Which share of Se replaced by S gives Cd4TeSe3 (Pmm2) a lattice parameter b of 8.659 Å? The tolerance is 0.020 Å. Runs with LDA in CP2K settle this. Each run must use one of the settings 0, 33.3, 66.7 and 100 %.

Run one is at 0 %. It gives 8.697 Å. The opening run used the extreme setting at one end. Its value lay above the target. The remaining candidates all lie on one side of it. Of these, 66.7 % comes next. It yields 8.526 Å. The target lies between the results at 0 % and 66.7 %. The next run is at 33.3 %, between the two. It gives 8.615 Å. Between 0 % and 33.3 % there is no further setting. Their results enclose the target of 8.659 Å. Each misses the tolerance. The best available result is 8.697 Å, from 0 %. Interpolating linearly gives about 15 % for the target.